**Finding the biaxial strain in the (001) plane at which VC (rock salt) reaches a given strain normal to the plane**

I looked for the biaxial strain in the (001) plane at which the strain normal to the plane of VC (rock salt) comes to -0.389 %, within 0.090 %, using GFN1-xTB in tblite. The available settings for runs are -1.6, -0.8, +0.8 and +1.6 %, and no others.

I started at -0.8 %, which gives 0.467 %. The value so far is too high. Since a crystal that is stretched in a plane usually gets thinner across it, the next run was +1.6 %, which gave -0.882 %.

The linear estimate from the last two runs is about +0.72 %. The closest setting available is +0.8 %, giving -0.450 %. The result is within the tolerance. The search is finished after three runs.